We search 13 crystals of space group C2/m for a longitudinal speed of sound of 8.5 km/s, within 0.2 km/s. Each candidate is calculated in turn with MACE-MPA-0 in MACE 0.3.16.

For each candidate, the volume per atom is known from earlier work. The table collects these results.

| candidate | volume per atom (Å³) |
|---|---|
| Y2ScCu3O6 | 14.94 |
| Zr2TiSiO8 | 11.23 |
| V2NiS4 | 14.83 |
| Zr2HfVS8 | 22.38 |
| ZrTi5N6 | 10.05 |
| Ge3SnTe4 | 28.40 |
| Zr2Si3GeN8 | 10.69 |
| Co2NiPdSi8 | 13.83 |
| Ta2Nb3C5 | 11.34 |
| Ta2Nb2CN3 | 10.91 |
| VW2Ge6 | 15.25 |
| Al6CuRu2 | 13.86 |
| Hf3CrN4 | 11.02 |

Among crystals of space group C2/m, earlier results link a larger volume per atom to a lower longitudinal speed of sound in most cases. This guides the search.

The search begins with Ta2Nb3C5, which gives a longitudinal speed of sound of 7.7 km/s. The result is too low. We turn to a smaller volume per atom and choose ZrTi5N6 (10.05 Å³). It yields 8.8 km/s. From the last two results, a linear estimate gives a volume per atom of about 10.40 Å³. Among the remaining crystals, Zr2Si3GeN8 is nearest, at 10.69 Å³. The calculation gives 8.6 km/s. This is the crystal that was sought.